On the biaxial strain in the (10-10) plane required for a target mean nearest-neighbour distance in AlGaO3 (R32)

For AlGaO3 (R32), the biaxial strain in the (10-10) plane is sought at which the mean nearest-neighbour distance comes to 1.882 Å, with a tolerance of 0.002 Å. Each run uses PBE as implemented in VASP 6.6.1. The available runs are restricted to the settings -3.6, -2.4, -1.2 and 0 %.

A first calculation at 0 % gives 1.914 Å.

It is known that stretching a crystal usually moves its atoms apart. With the present value too high, the appropriate next setting is -2.4 %, and it gives 1.882 Å. This lies within the tolerance, and the search is complete after two runs.